At what share of Se replaced by S does the mean nearest-neighbour distance of BiSbTeSe2 (P2/m) come to 2.85 Å, within 0.01 Å? To find out, calculations were run with LDA in CP2K. Calculations are available only at the settings 0, 25, 50, 75 and 100 %.

The search begins at 50 %, where the result is 2.81 Å. The first result falls short of the target. To learn which way the value changes, a second run is made at 0 %, and it yields 2.89 Å. A straight line fitted to the previous two runs crosses the target at about 25 %. The next calculation uses the closest available setting, 25 %, and yields 2.85 Å. The result falls within the tolerance, which ends the search after three runs.

For reference, the runs described above are given below in the order in which they were made.

```
share replaced (%),mean nearest-neighbour distance (Å)
50,2.81
0,2.89
25,2.85
```